The question is at which pressure the lattice parameter a of Si3Ge3N8 (P-6) reaches 7.67 Å, within 0.01 Å. Calculations with MACE-MPA-0 in MACE 0.3.16 answer it. Only the settings 0, 5, 10, 15 and 20 GPa are available for runs.

A first calculation at 0 GPa yields 7.87 Å. The result up to now is too high. The relevant fact is that pressure usually shortens the lattice parameters. This points toward 10 GPa. At 10 GPa the value is 7.75 Å.

Drawing a straight line through the last two results gives about 16.7 GPa. The closest setting available is 15 GPa. It yields 7.70 Å. A straight line through the last two runs reaches the target at about 18.0 GPa. The nearest available setting is 20 GPa. It gives 7.65 Å. The settings 15 GPa and 20 GPa are neighbours among those available. The target of 7.67 Å lies between their results. Neither result is within the tolerance. The closer of the two is 20 GPa, with 7.65 Å. A straight line between the two results reaches the target at about 18.0 GPa.